Search of crystals that contain lead for a set value of minimum direct gap

Calculations with PBEsol in VASP are used to find, among 12 crystals that contain lead, one whose minimum direct gap is 2.22 eV within 0.09 eV. Candidates are taken one at a time.

The table below gives the volume per atom of each candidate, taken from earlier calculations.

| candidate | structure | volume per atom (Å³) |
|---|---|---|
| Ba3Ta2PbO9 | P-3m1 | 15.742 |
| MgPb2S3 | Immm | 23.074 |
| Pb5Se4S | R-3m | 27.825 |
| TiSnPb2O6 | I4/m | 12.738 |
| CaPbO3 | I4/mcm | 14.044 |
| CsPbCl3 | I4/mcm | 34.372 |
| LuTaPb2O6 | P4/mmm | 14.155 |
| CaPb2TeO6 | Fm-3m | 13.992 |
| PbZrO3 | I4/mcm | 13.950 |
| MgPb2TeSe2 | P-3m1 | 27.281 |
| Pb2SeS | Pmmn | 27.076 |
| SrZr2PbO6 | Cmmm | 13.880 |

For crystals that contain lead, previous results indicate that the volume per atom and the minimum direct gap tend to move in opposite directions, a larger volume per atom mostly accompanying a smaller minimum direct gap. The next candidate is chosen with this in mind.

1. For CaPbO3, the first candidate, the minimum direct gap comes out at 0.26 eV.
2. This is too low, so the next candidate has a smaller volume per atom: TiSnPb2O6, with 12.738 Å³. It gives 2.27 eV.

The search therefore ends here, after two runs, with this crystal as the answer.